I look for the biaxial strain in the (110) plane at which the volume per atom of TiSiC2 (P-4m2) comes to 11.473 Å³, within 0.020 Å³, using PBE in CP2K. I can give results for -3, -2, -1 and 0 % only, since these are the settings at which runs are possible.

The run at 0 % comes first and gives 11.797 Å³. So far the result is too high, and stretching a crystal usually gives it more volume. I therefore tried -1 % next and got 11.697 Å³. From a straight line through the last two points, the target should lie at about -3.2 %. The closest setting I can use is -3 %, and it gives 11.470 Å³. It meets the target of 11.473 Å³ within the tolerance, so I made no further runs.